Screening films that contain calcium by ionisation energy

Looking for an ionisation energy of 4.453 eV within 0.080 eV among 12 films that contain calcium, calculating one candidate at a time with r2SCAN in VASP 6.6.1.

Earlier calculations give the band gap for all candidates, collected in this table.

\begin{tabular}{lrrr}
\hline
candidate & crystal structure & film & band gap (eV) \\
\hline
CaZnBiF(100) & P4/nmm & 4.2 Å & 0.443 \\
Ca2PbO4(010) & Pbam & 14.6 Å & 1.966 \\
SrCaZn4P4(010) & C2/m & 6.0 Å & 1.101 \\
CaLi2SiO4(100) & I-42m & 7.6 Å & 4.198 \\
SrCaOsH6(110) & F-43m & 10.4 Å & 2.308 \\
Ca2PI(11-20) & R-3m & 4.3 Å & 1.989 \\
CaGaGeH(11-20) & P3m1 & 4.2 Å & 0.695 \\
CaZn2P2(10-11) & P-3m1 & 9.2 Å & 1.295 \\
CaCu2O3(100) & Pmmn & 8.1 Å & 0.467 \\
Ca2TeSe(11-20) & R3m & 9.5 Å & 2.911 \\
CaI2(001) & Pnnm & 6.8 Å & 3.930 \\
Ba2CaMoO6(110) & Fm-3m & 11.8 Å & 2.385 \\
\hline
\end{tabular}

For films that contain calcium, past results show band gap and ionisation energy mostly rising together: a larger band gap, a higher ionisation energy. That steers the search.

The first run is CaZn2P2(10-11), giving 5.063 eV.

The last result is above the target, so the search moves to a smaller band gap. CaGaGeH(11-20), with 0.695 eV, gives 4.139 eV.

Linear estimate: a band gap of about 0.899 eV. The nearest remaining candidate is SrCaZn4P4(010) at 1.101 eV, which gives 4.207 eV.

Wrapping up the search here. None of the candidates we haven't tried has a band gap between 1.101 eV and 1.295 eV, which is where the results so far and the guiding rule say the wanted crystal should be. SrCaZn4P4(010) came closest with 4.207 eV.